There are 10 films with (010) faces to choose from. We want one whose electron affinity is 4.95 eV, within 0.08 eV, and we calculate one candidate at a time with PBE in GPAW 26.7.0. Before we begin, it helps to see what is known. Earlier calculations give the following band gaps for the candidates.

| candidate | crystal structure | film | band gap (eV) |
|---|---|---|---|
| Zn2CdO3(010) | Imm2 | 10.2 Å | 0.8 |
| Al4SbAsP2(010) | Cm | 10.1 Å | 0.7 |
| Al3As2P(010) | Imm2 | 6.0 Å | 0.5 |
| NaNO2(010) | Imm2 | 5.5 Å | 2.6 |
| HfO2(010) | P2_1/c | 7.8 Å | 1.9 |
| YTaO4(010) | C2/c | 16.6 Å | 3.5 |
| Ga2Te3(010) | Cc | 12.9 Å | 0.6 |
| GeSnS2(010) | Cm | 7.9 Å | 1.0 |
| HfSnO4(010) | Cmmm | 10.4 Å | 1.3 |
| BiSbO4(010) | Cmmm | 3.7 Å | 0.6 |

Earlier results for films with (010) faces show that those with a larger band gap mostly have a smaller electron affinity. We use this to guide the choice. Our first calculation is for HfO2(010). The electron affinity is 1.90 eV. That is too low, so next we pick a crystal with a smaller band gap: Al3As2P(010), at 0.5 eV. It gives 4.93 eV. This is within the tolerance of the target, so this crystal is the one we were looking for.